**Searching films with (100) faces for a given ionisation energy**

The task is to find, among 11 films with (100) faces, one with an ionisation energy of 8.87 eV ± 0.20 eV. The candidates are calculated one after another with HSEsol in VASP 6.6.1. The crystal structures were relaxed beforehand with PBEsol.

Earlier calculations give the following values of band gap for the candidates.

| candidate | crystal structure | film | band gap (eV) |
|---|---|---|---|
| SiO2(100) | rutile | 18.9 Å | 6.5 |
| AlPS4(100) | I-4 | 11.1 Å | 3.0 |
| In4AsPN2(100) | – | 8 Å, As at the surface | 1.6 |
| Zn3Hg3Se4S2(100) | – | 11 Å, S at the surface | 1.8 |
| SiGeO4(100) | P-42_1m | 6.5 Å | 4.8 |
| Mg2Si2SO5(100) | – | 12 Å, S at the surface | 3.7 |
| Al2O3(100) | C2/m | 11.5 Å | 6.1 |
| SrZnAsF(100) | – | 8 Å, As at the surface | 1.7 |
| TiO2(100) | P4_2/mnm | 9.2 Å | 4.0 |
| LiCuBr2(100) | Pmn2_1 | 6.0 Å | 3.9 |
| TiGeO4(100) | Pmn2_1 | 8.7 Å | 3.8 |

The choice is guided by a trend seen in earlier results for films with (100) faces: where the band gap is larger, the ionisation energy is mostly higher.

We start with SiGeO4(100), which gives 9.84 eV. The value is too high. Moving to a smaller band gap, we calculate LiCuBr2(100), whose band gap is 3.9 eV, and obtain 6.48 eV. A linear estimate places the target near a band gap of 4.5 eV. The next candidate is TiO2(100) (4.0 eV), the closest of those remaining, with a result of 8.82 eV. This matches the target of 8.87 eV within the tolerance. The crystal sought has been found.